To see where the minimum direct gap of MgZnO2 (P3m1) comes to 1.83 eV within 0.01 eV, I varied the pressure and calculated each case with PBE+D3 in SIESTA. Any run I do has to be at one of 0, 2.5, 5, 7.5 and 10 GPa, as no other settings are possible.

My first run, at 0 GPa, gave 1.68 eV. The value from my first run was too low, and that run had used the last setting available in that direction. That left one side only, so I tried 5 GPa and got 1.76 eV. Following a straight line through the last two results, I expected the target near 9.4 GPa. So I tried 10 GPa, the nearest setting, and got 1.84 eV. Close enough to the target, so I stopped here.